Here it is shown how the biaxial strain in the (001) plane can be found at which the band gap of YScGa2O6 (P2_1/c) equals 2.35 eV to within 0.01 eV. Each run is a calculation with PBEsol in VASP. For this question, the settings at which runs can be carried out are -3, -2, -1 and 0 %, and no others.

The first run is made at 0 %, and a value of 2.27 eV is obtained. The first run was made at an end of the range, and the value obtained was too low. Only the settings on one side therefore remain, so −1 % is tried next. It gives 2.35 eV. The difference from the target, 2.35 eV, is now within the tolerance, so the search can be ended.